Task: find which of 12 crystals that contain arsenic has a mean nearest-neighbour distance of 1.7363 Å, within 0.0400 Å. The mean nearest-neighbour distance is calculated for one candidate at a time with rev-vdW-DF2 in VASP.

Known mean atomic mass for all candidates:

| candidate | structure | mean atomic mass (u) |
|---|---|---|
| InB3As2N2 | Pmm2 | 40.64 |
| GaBAs2 | Aem2 | 57.59 |
| InSbAsP | R3m | 85.62 |
| InB4As5 | R3m | 53.27 |
| SiPbAsP | R3m | 85.30 |
| Al2Ga2AsN3 | P3m1 | 38.79 |
| AlB3As2N2 | Pmm2 | 29.66 |
| Ga5BAs6 | P3m1 | 67.41 |
| Pt2AsPSe6 | Cm | 96.99 |
| GaB5As2N4 | P3m1 | 27.47 |
| TaGe2AsTe5 | P3m1 | 115.46 |
| AlB5As6 | Amm2 | 44.21 |

The choice is guided by earlier results for crystals that contain arsenic: a higher mean atomic mass there mostly comes with a larger mean nearest-neighbour distance. InB4As5 comes first and gives 2.1392 Å. Too high. A candidate with a lower mean atomic mass is next, GaB5As2N4 (27.47 u), which gives 1.7544 Å. This crystal is the one sought, and the search ends.